## Finding a wanted mean nearest-neighbour distance among crystals that contain titanium

Target: a mean nearest-neighbour distance of 2.67 Å, within 0.03 Å. Candidates: 12 crystals that contain titanium. Each is calculated with r2SCAN+rVV10 in the unnamed plane-wave code, one at a time. Known values of the mean atomic mass for all candidates:

```
candidate,mean atomic mass (u)
TiSiS4 (P-4m2),34
MgTiO3 (R-3),24
SrCaTi2O6 (Pmm2),32
Ti3Te5Se (R3),96
HfTiO4 (Pmmn),48
TiAlCuIr (F-43m),83
Ti5V (P-62m),48
NaSrLaTi4PbO12 (P-42m),42
Sr2ZrTiO6 (I4/m),41
TiAlNiCu (F-43m),49
CaTiO3 (R-3),27
Sr2ZrTiO6 (Amm2),41
```

Among crystals that contain titanium, earlier results link a higher mean atomic mass to a larger mean nearest-neighbour distance in most cases. We use this to choose.

First candidate: Sr2ZrTiO6 (I4/m). Result: 2.10 Å. The result falls short of the target. We move to TiAlCuIr, with a higher mean atomic mass of 83 u, and get 2.62 Å. Too low. Next is Ti3Te5Se, whose mean atomic mass is higher at 96 u. The result is 2.66 Å. This crystal is the one that was looked for.